Pressure as a control parameter for the lattice parameter a of Ca2TiSnO6 (P4/mmm)

Calculations with rigid-ion Morse in LAMMPS 22 Jul 2025 are used to locate the pressure at which Ca2TiSnO6 (P4/mmm) has a lattice parameter a of 3.9243 Å, within 0.0040 Å. Calculations are available only at 0, 3, 6, 9 and 12 GPa.

The first run, at 12 GPa, gives 3.8665 Å. So far the value is too low. It is known that pressure usually shortens the lattice parameters. The next run accordingly used 9 GPa and obtained 3.8847 Å. A linear estimate from the last two runs places the target near 2.5 GPa. The closest setting that can be used is 3 GPa, and it yields 3.9255 Å. This lies within the tolerance, and the search ends after three runs.